The question was at which pressure the band gap of H3C4S2NO (P-1) comes to 0.9 eV, within 0.1 eV. We answered it with LDA calculations in VASP. All structures were first relaxed with HSE06+D3, a method other than the one used here. The accessible settings are restricted to 0, 2, 4 and 6 GPa.

The first run, at 0 GPa, gave 1.2 eV. The search began at an extreme setting. That run gave a value above the target. All remaining candidates therefore lie on one side. The next run, at 2 GPa, gives 0.9 eV. This meets the tolerance. In total, the search required two runs.